Search over 9 crystals that contain calcium for a density of 7.76 g/cm³, within 0.10 g/cm³. One PBEsol calculation per candidate, run in GPAW. The table lists the mean atomic mass, known beforehand, for each candidate.

| candidate | mean atomic mass (u) |
|---|---|
| SrCaTiSnO6 (I-4) | 39.0 |
| Ca2Si2Te3Se3 (Cm) | 75.6 |
| Ca2CuCl2O2 (I4/mmm) | 35.2 |
| BaCaRu2O6 (P4/mmm) | 47.6 |
| CaScGa8 (C2/m) | 64.3 |
| Sr2CaGa3Ge3H3 (R3) | 53.8 |
| Ca2NCl (R-3m) | 32.4 |
| SrCa2Hg3 (P-3m1) | 128.3 |
| Na4CaCS (P-6m2) | 25.2 |

For crystals that contain calcium, earlier results link mean atomic mass and density: where the mean atomic mass is higher, the density is mostly higher as well. This sets the order of the search. The first candidate is Na4CaCS. Its density comes out as 1.95 g/cm³. Too low. Ca2Si2Te3Se3, whose mean atomic mass is 75.6 u, is higher in mean atomic mass and gives 4.74 g/cm³. The result is too low. Moving to a higher mean atomic mass, SrCa2Hg3 at 128.3 u gives 7.75 g/cm³. That is within the tolerance around the target of 7.76 g/cm³, so this crystal is the answer. The search took three runs.